The aim is to find the strain along [001] under uniaxial stress at which the minimum optical phonon frequency of ScPt3 (Cu3Au type) reaches 115.84 cm⁻¹, within 0.80 cm⁻¹. This is determined from PBEsol calculations in the unnamed plane-wave code. The available settings are limited to 0, +1.5, +3 and +4.5 %.

Starting at 0 %, the result is 125.99 cm⁻¹. The first run used the setting at one end of the range. Its value was too high. Only settings on one side are left, so +1.5 % is next. It gives 121.29 cm⁻¹. From a straight line through the two latest points, the target lies at about +3.2 %. At +3 %, the nearest setting, the result is 115.74 cm⁻¹. The value falls inside the tolerance, which ends the search.